This search goes through 16 films with (101) faces to find one with a work function of 3.526 eV within 0.070 eV. The calculations use PBE in VASP, one crystal at a time. Previous calculations have established the mean nearest-neighbour distance of each candidate. These values are collected here.

```
candidate      crystal structure                    film  mean nearest-neighbour distance (Å)
Sc2Co(101)                I4/mcm                   4.2 Å                                2.426
In2Ag(101)                     –  9 Å, In at the surface                                2.908
CoPt(101)                 P4/mmm                  10.9 Å                                2.597
CuO(101)                       –  10 Å, O at the surface                                1.900
Pt2Si(101)                I4/mmm                   9.8 Å                                2.419
ZnIn2(101)                I4/mcm                   8.7 Å                                2.878
BaNi2P2(101)              I4/mmm                   7.5 Å                                2.423
BaMn2P2(101)              I4/mmm                   7.3 Å                                2.442
Ni2Pd(101)                I4/mmm                   7.7 Å                                2.454
CaCo2As2(101)             I4/mmm                   7.5 Å                                2.404
Nb2WMo2(101)              I4/mmm                  12.6 Å                                2.679
Mg2Zn(101)                I4/mmm                   6.2 Å                                2.830
EuCo2Si2(101)             I4/mmm                   7.3 Å                                2.348
BaRu2As2(101)             I4/mmm                  11.9 Å                                2.618
Ta2Si(101)                I4/mcm                   7.9 Å                                2.585
NiRuSi4(101)              P4/mmm                   9.6 Å                                2.350
```

In earlier results for films with (101) faces, crystals with a larger mean nearest-neighbour distance were mostly found to have a smaller work function. This is taken into account when selecting the next candidate. The first candidate is Ta2Si(101), and its work function comes out as 4.043 eV. To bring the value down, we go to a larger mean nearest-neighbour distance. The candidate Mg2Zn(101), at 2.830 Å, gives 3.558 eV. It matches the target of 3.526 eV within the tolerance, and the search stops after two runs.